What biaxial strain in its plane gives PbSe (single layer) the maximum zone-centre phonon frequency without LO shift we want?

The question here is which biaxial strain in its plane brings the maximum zone-centre phonon frequency without LO shift of PbSe (single layer) to 164.08 cm⁻¹, within 1.00 cm⁻¹. We answer it with MACE-MPA-0 calculations in MACE. The choice is limited to the settings that can actually be calculated, namely -2, -1, 0, +1 and +2 %.

The first run, at 0 %, gives 158.58 cm⁻¹. That is too low, and a single run does not show which way to go, so the next run is at +2 %. It gives 168.21 cm⁻¹. A straight line through the last two runs reaches the target at about +1.1 %. The nearest available setting is +1 %, which gives 163.59 cm⁻¹. This is close enough to the target of 164.08 cm⁻¹, and the search stops.